### Tuning the density of states near the Fermi level of YB2 (P6/mmm) by share of B replaced by C

This search looks for the share of B replaced by C that brings the density of states near the Fermi level of YB2 (P6/mmm) to 0.33 states/eV per atom. A deviation of up to 0.01 states/eV per atom is accepted. All runs use PBE in GPAW. Runs were possible only at the settings 0, 6.25, 12.5 and 25 %.

The first run, at 6.25 %, gives 0.31 states/eV per atom.

The target is higher than this. A second point at 25 % is taken to find the direction. It returns 0.25 states/eV per atom.

The result moved away from the target. We switch to 0 %, on the opposite side. This gives 0.33 states/eV per atom.

This is close enough to the target value of 0.33 states/eV per atom. The search therefore ends.